### The biaxial strain in the (0001) plane that gives Sb2Te2Se (R-3m) a chosen mean nearest-neighbour distance

Runs with PBE+D3(BJ) in Quantum ESPRESSO search for the biaxial strain in the (0001) plane that brings the mean nearest-neighbour distance of Sb2Te2Se (R-3m) to 3.0030 Å, within 0.0010 Å. Runs are possible only at -1.6, -0.8, 0, +0.8 and +1.6 %.

A first calculation at 0 % returns 2.9882 Å.
Current value: too low. It is known that stretching a crystal usually moves its atoms apart. Accordingly, +0.8 % comes next and gives 2.9963 Å.
Drawing a straight line through the last two results puts the target at about +1.46 %. The run at +1.6 %, the nearest setting, gives 3.0032 Å.
Here the search ends, since the result is within the tolerance.